Which of 12 crystals that contain indium has a band gap of 1.61 eV, within 0.06 eV? The band gap is calculated with HISS in the unnamed plane-wave code, one candidate at a time. The mean atomic mass of each candidate is already known:

| candidate | mean atomic mass (u) |
|---|---|
| AlIn6Sb7 (R3) | 112.0 |
| InAg5 (P-62m) | 109.0 |
| InCu5 (P-62m) | 72.1 |
| YIn3C3 (P6_3/mmc) | 67.1 |
| LuIn3C3 (P6_3/mmc) | 79.4 |
| InPd5 (P-62m) | 107.8 |
| Li2InSbSe4 (I-4m2) | 70.8 |
| In2BiAs (P-4m2) | 128.4 |
| In6BSb7 (R3) | 110.9 |
| GaIn6Sb7 (R3) | 115.1 |
| LiInSe2 (I4_1/amd) | 69.9 |
| ScIn3C3 (P6_3/mmc) | 60.8 |

Earlier results show a pattern for crystals that contain indium. Those with a higher mean atomic mass mostly have a smaller band gap, which guides the next pick.

Li2InSbSe4 is run first and yields 0.00 eV.

Too low. Next comes ScIn3C3, with a lower mean atomic mass of 60.8 u, giving 1.59 eV.

This crystal is the one looked for, found after two runs.